# Tuning the lattice parameter a of Al2AsP (R3m) by pressure

This experiment determines, with PBE in VASP, the pressure at which Al2AsP (R3m) has a lattice parameter a within 0.01 Å of 3.86 Å. No setting other than 0, 2, 4 and 8 GPa can be used in the runs.

Run 1, at 2 GPa, gives 3.94 Å. The current result is too high. It is known that pressure usually shortens the lattice parameters, so the search moves to 4 GPa, where the value is 3.91 Å. Drawing a straight line through the two latest results puts the target near 7.3 GPa, so the next run is at 8 GPa. It gives 3.86 Å. The result agrees with the target of 3.86 Å to within the tolerance, so the search is complete after three runs.